### On the choice of pressure for a specified Fermi velocity in GaTlBi2 (P4/mmm)

We determine the pressure for which the Fermi velocity of GaTlBi2 (P4/mmm) comes to 7.59 ×10⁵ m/s, within 0.02 ×10⁵ m/s, by a sequence of calculations with LAK in VASP. Structural relaxation preceded the calculations and was carried out with PBE. At settings other than 0, 1.5, 3 and 6 GPa, no runs could be done.

Starting at 6 GPa, one obtains 7.70 ×10⁵ m/s. Since the search began at an end of the range and the result there is too high, only one side of the range is left to examine. The calculation at 1.5 GPa gives 7.52 ×10⁵ m/s.

By a linear estimate based on the last two runs, the target lies at about 3.3 GPa. The next run is therefore at 3 GPa, with the result 7.59 ×10⁵ m/s. This result is close enough to the target of 7.59 ×10⁵ m/s, so the search stops here, after three runs in total.

For reference, the complete sequence of runs is given below.

```
pressure (GPa)  mean Fermi velocity (×10⁵ m/s)
6                                         7.70
1.5                                       7.52
3                                         7.59
```